This section looks for one among 12 sheets that contain tin with a minimum direct gap of 1.109 eV, within 0.080 eV. Candidates are calculated one at a time with r2SCAN+rVV10 in VASP. Earlier calculations give the mean nearest-neighbour distance for every candidate. They are listed below.

```
candidate           form  mean nearest-neighbour distance (Å)
GeSnSeS     single layer                                2.512
ZrHfSn2S8   single layer                                2.538
SnPb3O4     single layer                                2.241
HfSnO3      single layer                                2.088
Zr2HfSnSe8  single layer                                2.668
SnSe            3 layers                                2.735
NbSn2BiO6       2 layers                                2.064
SnPbTe2     single layer                                2.945
SnSb2Te4    single layer                                3.056
GeSn2Se3S3      2 layers                                2.545
TiSn2Se2S4      2 layers                                2.525
SnS2            5 layers                                2.571
```

Earlier work on sheets that contain tin gives a rule. A larger mean nearest-neighbour distance mostly means a smaller minimum direct gap. The search follows this rule.

1. SnS2 is the first candidate. Its minimum direct gap is 2.064 eV.
2. Since this is too high, SnPbTe2 is chosen next. Its mean nearest-neighbour distance, 2.945 Å, is larger. It gives 1.109 eV.

This crystal is the one sought. The search took two runs.